For Zn3CdO4 (Cm) I look for the biaxial strain in the (100) plane that brings the density to 5.686 g/cm³, give or take 0.010 g/cm³, using MACE-MPA-0 in MACE. My calculations are restricted to -2, -1, 0, +1 and +2 %, so the answer has to come from those runs.

Run 1, at -2 %, gives 5.872 g/cm³. Stretching a crystal usually lowers its density. With the current value too high, that points me to 0 %, and the run there gives 5.748 g/cm³.

From a straight line through the last two runs the target should lie at about +1.0 %. At +1 %, the closest I can use, I get 5.693 g/cm³. That is inside the tolerance, and I need no further runs.